This search concerns BaReO3 (cubic perovskite) and its density. The target is 9.160 g/cm³, with a tolerance of 0.008 g/cm³. The setting to vary is the biaxial strain in the (111) plane, and the runs use PBE in GPAW. We can run calculations at the following settings only: 0, +0.5, +1 and +1.5 %.

At 0 %, the first run gives 9.307 g/cm³. The current value is too high. From physics, stretching a crystal usually lowers its density. The search therefore moves to +0.5 %. This run gives 9.256 g/cm³. The last two runs define a straight line. That line meets the target at about +1.44 %. The next run is at the nearest available setting, +1.5 %, and gives 9.155 g/cm³. That meets the target of 9.160 g/cm³. No further runs are needed.